Search among crystals of space group I-4m2 for a specified minimum optical phonon frequency

This section describes a search among 13 crystals of space group I-4m2 for a minimum optical phonon frequency of 42.7 cm⁻¹ (tolerance 4.0 cm⁻¹). Candidates were calculated sequentially with SevenNet-l3i5 in SevenNet 0.13.0. The following table lists, for each candidate, the bulk modulus established in earlier calculations.

```
candidate  bulk modulus (GPa)
WMoC                    235.8
Ga4InAs5                 57.1
ZrSi2SnO8               194.3
FeCoB2                  225.1
VGaSi2O8                218.3
Zr2HfTiN4               258.9
BaMnCoAs2                48.8
HfSi2SnO8               201.1
LaNbSi2O8               165.1
ScCu2IN2                126.7
LaTaGe2O8               162.1
Al5In2P7                 72.0
LaTa2CuO7               113.8
```

Among crystals of space group I-4m2, a higher bulk modulus has in earlier results mostly gone with a higher minimum optical phonon frequency. The selection of candidates was guided accordingly.

The first calculation, for WMoC, yields a minimum optical phonon frequency of 92.5 cm⁻¹.

Being above the target, this result points to a lower bulk modulus. ScCu2IN2, with 126.7 GPa, was therefore calculated next and gives 52.7 cm⁻¹.

The last two results, connected by a straight line, point to a bulk modulus of around 99.3 GPa. Of those remaining, LaTa2CuO7 lies nearest at 113.8 GPa and yields 43.0 cm⁻¹.

This crystal is therefore the one sought, and the search ends here.